A target band gap among crystals that contain aluminium

Which of 13 crystals that contain aluminium has a band gap of 1.628 eV, within 0.100 eV? We calculate the band gap for one candidate at a time with r2SCAN in GPAW. The geometries used here come from earlier relaxations with PBEsol.

The mean atomic mass of every candidate is already known and is listed below.

```
candidate,structure,mean atomic mass (u)
AlGaIn2Sb2As2,Cm,89.96
Al4SbP3,P-43m,40.33
AlGa2Sb3,I-4m2,88.62
Al3Sn,Cmmm,49.91
AlAu2,I4/mmm,140.31
InAlN2,P-4m2,42.45
AlGa5Sb3P3,R3,69.48
AlGa3O6,Cm,33.21
TiAlCoRh,P4mm,59.17
Al3BP4,P-43m,26.96
Al2GaInO6,P-3m1,33.45
AlGaIn2SbAs3,Cm,84.11
AlGa3In2N6,Cm,45.82
```

For crystals that contain aluminium, earlier results link a higher mean atomic mass to a smaller band gap in most cases. The choice of candidates follows this rule. The search begins with AlGa3O6, which gives 3.412 eV. We need a lower value and therefore a higher mean atomic mass. The next candidate, AlGaIn2SbAs3 (84.11 u), yields 0.000 eV. A straight line through the last two results puts the target at a mean atomic mass of about 59.82 u. Of those left, TiAlCoRh comes nearest (59.17 u), and it gives 0.000 eV. We need a higher value and therefore a lower mean atomic mass. The next candidate, Al2GaInO6 (33.45 u), yields 3.356 eV. The last two results, joined by a straight line, point to a mean atomic mass near 46.69 u. Running AlGa3In2N6, whose mean atomic mass of 45.82 u is the nearest among those left, gives 1.568 eV. The result matches the target of 1.628 eV, so this is the crystal sought. The search ends after five runs.